# ZrSeS (P3m1): setting the band gap by number of layers

Sought here is the number of layers that gives ZrSeS (P3m1) a band gap of 0.594 eV within 0.010 eV. The values come from rev-vdW-DF2 in CP2K 2026.2. Relaxation of the structures had been done with PBE+D3(BJ) ahead of these runs. Sampling is restricted to 1, 2, 3 and 5 layers, with nothing in between.

First run: 2 layers, giving 0.498 eV. With the value below target and no direction yet known, a run at 1 layer follows and yields 0.599 eV. This falls within the tolerance, so the search for 0.594 eV ends with two runs.